Among 9 crystals that contain gallium, one was sought with a band gap of 0.90 eV, within 0.07 eV. The PBEsol calculations, run in Quantum ESPRESSO 7.5, took one candidate at a time. The calculations started from structures that had already been relaxed with PBE. Each candidate's mean atomic mass was already available and is listed below.

```
candidate    structure  mean atomic mass (u)
Ga4C              R-3m                  58.2
Al2Ga2AsPN2         P2                  40.9
Sc2GaBN4            Pm                  28.3
Al2GaAs3          P3m1                  58.1
AlGaF6             R-3                  26.3
Ga2CoAg           Amm2                  76.6
Ga2B3PN4          Imm2                  25.9
GaBi3Br3         Pm-3m                 133.8
ScGaN2            R-3m                  35.7
```

For crystals that contain gallium, earlier results suggested that a higher mean atomic mass usually meant a smaller band gap, so the search followed that lead.

1. First came GaBi3Br3, and its band gap turned out to be 0.00 eV.
2. Too low, and the search moved to a lower mean atomic mass, choosing Ga2CoAg (76.6 u), which gave 0.00 eV.
3. The result fell short, so a crystal with a lower mean atomic mass came next. Al2GaAs3, at 58.1 u, gave 0.85 eV.

The match was close enough to 0.90 eV, and the search among the crystals ended with this one.